Using PET-OMAD-S in UPET 0.3.1, we look for the biaxial strain in the (010) plane at which Co3NiSi8 (Cmmm) reaches a mean nearest-neighbour distance of 2.2891 Å, allowing 0.0010 Å either way. Only a fixed set of settings is available for runs, namely -1, 0, +1 and +2 %.

Starting at 0 %, we get 2.2928 Å. So far the result is too high. The physics helps here: stretching a crystal usually moves its atoms apart. Following that, we go to -1 %, which gives 2.2861 Å. No setting hits the target here. -1 % and 0 % sit next to each other and their results bracket 2.2891 Å, yet both miss the tolerance. The nearest one is -1 %, at 2.2861 Å, and interpolating linearly between them puts the target at roughly -0.6 %.